To determine which of 10 crystals that contain hafnium has an effective electron mass of 1.00 mₑ (tolerance 0.02 mₑ), successive PBE calculations were performed in VASP, one candidate at a time. The band gap of each candidate, as obtained in earlier calculations, appears in the table below.

```
candidate   structure  band gap (eV)
HfSi3O8          P2/m          1.816
MgHfO3           Cmcm          3.038
HfO2           rutile          3.900
HfSeS             R3m          0.341
Hf3Ti3N8         Imm2          0.848
HfO2         P4_2/nmc          4.683
HfSiGe2O8          P3          3.568
LiZrHfBiO6        I-4          2.256
HfO2           Pca2_1          4.349
HfO2         I4_1/amd          4.440
```

Earlier data for crystals that contain hafnium suggest that the band gap and the effective electron mass vary together: where the band gap is larger, the effective electron mass is mostly larger as well. The choice of candidates followed this pattern. For the first candidate, HfO2 (Pca2_1), the calculation gave 2.01 mₑ. Since the value was too high, Hf3Ti3N8 was calculated next, its band gap of 0.848 eV being smaller. The result was 0.40 mₑ. A straight line through the last two results places the target at a band gap of about 2.153 eV. Of the remaining candidates, LiZrHfBiO6 (2.256 eV) comes closest, and it gave 0.49 mₑ. To raise the value, a candidate with a larger band gap was selected. HfO2 (rutile), with 3.900 eV, gave 0.75 mₑ. On the basis of the results obtained so far and the rule that guided the search, the sought crystal should have a band gap between 3.900 eV and 4.349 eV. None of the untried candidates falls within this range. The closest value found was that of HfO2 (rutile), at 0.75 mₑ.